### Search for the shear strain between [1-100] and [0001] that gives SiO2 (P3_221) a target minimum direct gap

The question is at which shear strain between [1-100] and [0001] the minimum direct gap of SiO2 (P3_221) reaches 5.914 eV, within 0.005 eV. Calculations with PBEsol in the unnamed code answer it. Calculations can be performed at 0, +2.25, +4.5 and +6.75 % and at no other setting.

The first run is made at 0 %. It gives 6.013 eV.
The first run used a setting at one end of the range. Its result was too high. Only settings on one side now remain. The next run uses +2.25 %. It gives 6.005 eV.
The last change helped but fell short. The next setting, +4.5 %, lies further in the same direction. It gives 5.973 eV.
By a straight line through the last two points, the target lies near +8.6 %. +6.75 % is the nearest setting available. It yields 5.911 eV.
The target of 5.914 eV is met within the tolerance. The search stops here.